Biaxial strain in the (001) plane and the band gap of Pb4SeS3 (Pm-3m)

This section determines the biaxial strain in the (001) plane at which the band gap of Pb4SeS3 (Pm-3m) reaches 0.362 eV, within 0.009 eV. The question is answered by calculations with PBEsol in FLEUR MaX-R8.1. The crystal structures used in these calculations had previously been relaxed with PBE. Results can be obtained at -1.2, 0, +1.2 and +2.4 %, and at no other settings.

The starting point is 0 %, which gives 0.317 eV.

This value is too low, and a single run does not indicate in which direction to proceed. A second run is therefore made at +1.2 %, giving 0.364 eV.

This agrees with the target within the tolerance, so no further calculation is required.